Finding the share of Ta replaced by Ti that gives Ta (bcc) the right lattice parameter a

This search looks for the share of Ta replaced by Ti that brings the lattice parameter a of Ta (bcc) to 3.30 Å, to within 0.01 Å, using PBE in VASP 6.6.1. Because runs can only be performed at 0, 25, 50, 75 and 100 %, the question comes down to choosing among these settings.

A first calculation at 100 % yields 3.25 Å. The search began at the edge of the range, where the result turned out too low. That narrowed the options to settings on one side only, and the following run, with 75 %, gives 3.26 Å. Heading the right way but not yet far enough, the search pushes on to 25 %, where the result is 3.30 Å. This is within the tolerance of the target value, so no further runs are needed.